Calculations with r2SCAN+D3(BJ) in the unnamed code are used to identify which of 10 crystals of space group I-42d has a band gap of 0.28 eV, within 0.06 eV. The candidates are treated one at a time. The mean nearest-neighbour distance of each candidate is known from earlier calculations and is listed below.

| candidate | mean nearest-neighbour distance (Å) |
|---|---|
| Tl2GeTe | 2.75 |
| AlCuTe2 | 2.58 |
| ZnGeP2 | 2.33 |
| Sc2GeTe | 2.67 |
| CdSnP2 | 2.52 |
| GaCuSe2 | 2.40 |
| HfGe2N4 | 1.88 |
| In2GeTe | 2.69 |
| BeSnP2 | 2.26 |
| ZnSnAs2 | 2.49 |

Among crystals of space group I-42d, a larger mean nearest-neighbour distance has mostly gone with a smaller band gap in earlier results, and the search makes use of this. The first candidate is BeSnP2, whose band gap comes out as 1.18 eV. As the value exceeds the target, the next candidate is chosen with a larger mean nearest-neighbour distance. This is ZnSnAs2 (2.49 Å), which yields 0.41 eV. A straight line through the last two results puts the target at a mean nearest-neighbour distance of about 2.53 Å. Of the remaining candidates, CdSnP2 comes nearest (2.52 Å), and it gives 0.86 eV. The result for CdSnP2 moved away from the target, contrary to the rule of thumb, so the mean nearest-neighbour distance is evidently not the only factor. The search continues. With the value too high, In2GeTe is chosen next for its larger mean nearest-neighbour distance of 2.69 Å. Its result is 0.25 eV. This crystal is the one looked for, and no further candidates need to be examined.